**Finding the share of P replaced by As that gives MgSiP2 (I-42d) a chosen formation energy**

For MgSiP2 (I-42d), we look for the share of P replaced by As at which the formation energy equals -0.291 eV/atom within 0.006 eV/atom. Each run uses PBEsol in the unnamed plane-wave code. The setting must come from the list 0, 25, 50, 75 and 100 %, as these are the only values at which a run is possible.

The search opens with a run at 0 %. It yields -0.418 eV/atom. The search begins at one end of the available settings. The result lies below the target, which points the search inward. The run with 50 % follows and gives -0.350 eV/atom. A straight line through the last two runs reaches the target at about 93 %. The nearest available setting is 100 %, and it gives -0.290 eV/atom. This meets the target -0.291 eV/atom within the tolerance and ends the search after three runs.